Goal: a density of 4.45 g/cm³ (tolerance 0.01 g/cm³) for Cs2SnI3Br3 (R3m), by adjusting the biaxial strain in the (11-20) plane. Method: PET-MAD-S 1.6 in UPET. In this setup, runs are possible only at -2, -1, 0, +1 and +2 %.

Starting point: +2 %, result 4.39 g/cm³.

The value so far is too low. Since stretching a crystal usually lowers its density, I moved to 0 %, which gave 4.51 g/cm³.

From a straight line through the last two runs I expected the target near +1.0 %. The run at +1 %, the nearest setting, gave 4.45 g/cm³.

The result lies within the tolerance of the target, so no further runs are needed.